### A target transverse speed of sound among crystals that contain carbon

The search covers 13 crystals that contain carbon and stops at one whose transverse speed of sound is 3.44 km/s, within 0.10 km/s. Calculations use PET-OMat-S in UPET 0.3.1, one candidate per run.

For all candidates, the mean atomic mass is known beforehand:

<table>
<tr><th>candidate</th><th>structure</th><th>mean atomic mass (u)</th></tr>
<tr><td>TaVC2</td><td>R-3m</td><td>64.0</td></tr>
<tr><td>TiCrCN</td><td>Cm</td><td>31.5</td></tr>
<tr><td>HfNb4C2N3</td><td>R3m</td><td>61.6</td></tr>
<tr><td>AlMoC2</td><td>P-6m2</td><td>36.7</td></tr>
<tr><td>Si3Ge8C</td><td>Pm</td><td>56.4</td></tr>
<tr><td>TaNbMo2C2</td><td>P3m1</td><td>81.6</td></tr>
<tr><td>In2TeC</td><td>R3m</td><td>92.3</td></tr>
<tr><td>Si5GeC4</td><td>Imm2</td><td>26.1</td></tr>
<tr><td>ZnCdC2S6</td><td>R-3</td><td>39.4</td></tr>
<tr><td>Sc3AlC</td><td>Pm-3m</td><td>34.8</td></tr>
<tr><td>Si6GeSn2C3</td><td>Cm</td><td>42.9</td></tr>
<tr><td>Ta5Al2C3</td><td>R-3m</td><td>99.5</td></tr>
<tr><td>NbSi3Ge3C</td><td>R3m</td><td>50.9</td></tr>
</table>

The choice of candidate follows a trend from earlier results for crystals that contain carbon: where the mean atomic mass is higher, the transverse speed of sound is mostly lower.

Calculation of Ta5Al2C3 comes first and gives 3.24 km/s.

Too low. The next candidate, In2TeC, has a lower mean atomic mass of 92.3 u and gives 1.77 km/s.

The rule of thumb fails for In2TeC, whose result is further from the target. Other factors besides mean atomic mass play a part, and the search continues. With the value too low, Si3Ge8C follows, with a lower mean atomic mass of 56.4 u. It yields 3.25 km/s.

A straight line through the last two results puts the target at a mean atomic mass of about 51.8 u. Of the remaining candidates, NbSi3Ge3C comes nearest, at 50.9 u, and gives 2.02 km/s.

For NbSi3Ge3C, the result moved the wrong way. The mean atomic mass is therefore not the only factor, and the search continues. With the value too low, Si5GeC4 follows, with a lower mean atomic mass of 26.1 u. It yields 5.93 km/s.

From the last two results, a linear estimate puts the target at about 41.9 u in mean atomic mass. Among those left, Si6GeSn2C3 is nearest at 42.9 u, and its result is 3.38 km/s.

This crystal is the one that was looked for, and the search ends after six runs.